# Finding the biaxial strain in the (001) plane that gives Al5GaAs6 (Pmm2) a chosen effective hole mass

For Al5GaAs6 (Pmm2), we search for the biaxial strain in the (001) plane that gives an effective hole mass of 0.191 mₑ within 0.006 mₑ. The calculations use PBE in GPAW 26.7.0. The available settings are -3, -1.5, 0, +1.5 and +3 %, and no others.

We start at −1.5 % and obtain 0.206 mₑ.
Since the result is too high and one run does not fix the direction, a second run follows at 0 %. It gives 0.201 mₑ.
Drawing a straight line through the last two results, we expect the target at about +3.0 %. The nearest setting, +3 %, yields 0.171 mₑ.
A straight line through the two latest results crosses the target near +1.0 %. We therefore calculate at +1.5 %, the nearest setting, and get 0.187 mₑ.
With this value inside the tolerance, no further run is needed.